Here the biaxial strain in the (0001) plane is varied until the mean nearest-neighbour distance of In3Au7Sn2Bi3 (P3m1) comes to 2.846 Å, allowing 0.001 Å either way. Each run is a PET-MAD-S 1.6 calculation in UPET 0.3.1. Only the following settings can be run: -1.5, -1, -0.5 and 0 %.

At -0.5 % the result is 2.850 Å.

The value so far is too high. Since stretching a crystal usually moves its atoms apart, the next setting to try is -1 %, which gives 2.846 Å. That is within tolerance of the target, so the search stops here.